In this part I wanted to find out at which pressure the density of NiHg4 (Im-3m) reaches 12.37 g/cm³, within 0.06 g/cm³. To answer this I ran calculations with PET-OMat-S in UPET. The settings available to me were 0, 1.5, 3, 4.5 and 6 GPa, and no others.

The first calculation was at 4.5 GPa, and the result was 12.94 g/cm³. The value so far was too high. Since pressure raises the density, I moved to 1.5 GPa, which gave 12.39 g/cm³. Because this result is within the tolerance of the target, I did not need any further runs.